The question was which of 9 point defects in crystals that contain silver had a defect formation energy of 1.016 eV, within 0.070 eV. The defect formation energy was calculated for one candidate at a time with PBEsol in Quantum ESPRESSO 7.5. The outward shift of the neighbours of each candidate was already known from earlier calculations and is listed below.

```
candidate  crystal structure                                                defect  mean outward shift of neighbours (Å)
MgAg                    R-3m                   Ag-on-Mg antisite, cell of 32 atoms                                 -0.03
ScAg               CsCl type                          Sc vacancy, cell of 31 atoms                                  0.09
Ag                       fcc                          Ag vacancy, cell of 26 atoms                                 -0.03
Cu3Ag             Cu3Au type                          Cu vacancy, cell of 31 atoms                                 -0.02
Ag3Au                  P-6m2  Ag vacancy (next to 9 Ag and 3 Au), cell of 35 atoms                                 -0.03
AgW3              Cu3Au type                    W-on-Ag antisite, cell of 32 atoms                                  0.02
FeAgO2                  R-3m                          Fe vacancy, cell of 27 atoms                                  0.15
Li4AgF5                 C2/m            Li vacancy (6-fold site), cell of 29 atoms                                  0.21
CrAgS2                   R3m      Ag-on-S antisite (6-fold site), cell of 28 atoms                                  0.20
```

For point defects in crystals that contain silver, a larger outward shift of the neighbours had mostly coincided with a higher defect formation energy in earlier results, so candidates were selected with this in mind.

The calculation for the Li vacancy in Li4AgF5, the first candidate, gave 4.867 eV. As the result lay above the target, the Ag-on-Mg antisite in MgAg was taken next for its smaller outward shift of the neighbours of -0.03 Å, and it gave 0.040 eV. The last two results, joined by a straight line, pointed to an outward shift of the neighbours of about 0.02 Å. The nearest remaining candidate, the W-on-Ag antisite in AgW3 with 0.02 Å, gave 2.204 eV. A linear estimate from the last two results put the target near an outward shift of the neighbours of -0.01 Å. The closest remaining candidate was the Cu vacancy in Cu3Ag (-0.02 Å), which gave 1.014 eV. This was the crystal that had been sought, and the search ended there.